The mean nearest-neighbour distance across crystals with the zinc-blende structure and the search for a target value

Using rev-vdW-DF2 in Quantum ESPRESSO 7.5, we calculate the mean nearest-neighbour distance of 10 crystals with the zinc-blende structure one by one until one reaches 2.89 Å within 0.03 Å. The known mean atomic mass of all candidates appears in the table below.

| candidate | mean atomic mass (u) |
|---|---|
| HgI | 163.75 |
| GeTe | 100.11 |
| BeS | 20.54 |
| GeSe | 75.80 |
| GeS | 52.34 |
| GaTe | 98.66 |
| HgS | 116.33 |
| AlN | 20.49 |
| CdSe | 95.69 |
| SnSe | 98.84 |

Among crystals with the zinc-blende structure, a higher mean atomic mass mostly goes with a larger mean nearest-neighbour distance, according to earlier results. The search uses this to pick the next candidate.

For GaTe, the first candidate, we obtain a mean nearest-neighbour distance of 2.85 Å. The value falls short, so we move to SnSe, with a higher mean atomic mass of 98.84 u. It returns 2.91 Å. With this result the search finds its crystal and stops after two runs.